Tuning the band gap of GaAlN2 (P3m1) by pressure

I want the pressure at which the band gap of GaAlN2 (P3m1) reaches 2.891 eV, within 0.010 eV. I calculate it with PBEsol in VASP. Runs are possible at 0, 2.5, 5 and 7.5 GPa only.

First run, at 0 GPa: 2.729 eV.

Since the first run sat at an extreme setting and gave too low a value, only one direction is left to search. The next run used 5 GPa. It gave 2.895 eV.

This result is within the tolerance, so no further runs are needed.

An interpolation between runs puts 2.891 eV at about 4.88 GPa.